# Looking through films that contain oxygen for a target electron affinity

Which of 11 films that contain oxygen has an electron affinity of 3.73 eV, within 0.06 eV? We calculate the electron affinity with PBE in Quantum ESPRESSO, one candidate at a time. The table below collects the mean nearest-neighbour distance of the candidates, taken from earlier calculations.

```
candidate        crystal structure    film  mean nearest-neighbour distance (Å)
ZrTiO4(001)                   P2/c  10.3 Å                                1.936
Ga2O3(100)                    C2/m   6.1 Å                                1.886
HfTiO4(010)                 P2_1/c   9.5 Å                                1.899
VInO4(010)                    P2/c  11.5 Å                                1.821
ScZnInO4(11-20)                R3m   5.2 Å                                1.979
V2Mn2O7(110)                  C2/m  10.2 Å                                1.795
TiWO5(100)                  Pmn2_1   5.7 Å                                1.782
NbAlO4(100)                   C2/m   5.8 Å                                1.856
AlInCdO4(11-20)                R3m   5.0 Å                                1.955
ZnO(10-10)                wurtzite  14.2 Å                                1.955
BaSrZr2O6(100)               I-42m  11.8 Å                                2.155
```

In earlier results for films that contain oxygen, the mean nearest-neighbour distance and the electron affinity mostly move in opposite directions, so a larger mean nearest-neighbour distance points to a smaller electron affinity. This guides the choice.

1. We begin with NbAlO4(100). Its electron affinity comes out as 3.89 eV.
2. Too high. The next choice is Ga2O3(100), with a larger mean nearest-neighbour distance of 1.886 Å, and it yields 4.97 eV.
3. The result for Ga2O3(100) went the wrong way, despite the rule of thumb. The mean nearest-neighbour distance alone does not settle the question, so we keep searching. Since the result is above the target, we look for a larger mean nearest-neighbour distance. AlInCdO4(11-20), at 1.955 Å, gives 4.71 eV.
4. The value lies above the target. We therefore choose a crystal with a larger mean nearest-neighbour distance, namely BaSrZr2O6(100) (2.155 Å), which gives 2.22 eV.
5. Since the result is below the target, we look for a smaller mean nearest-neighbour distance. ScZnInO4(11-20), at 1.979 Å, gives 3.71 eV.

This crystal is the one we were looking for, so the search ends after five runs.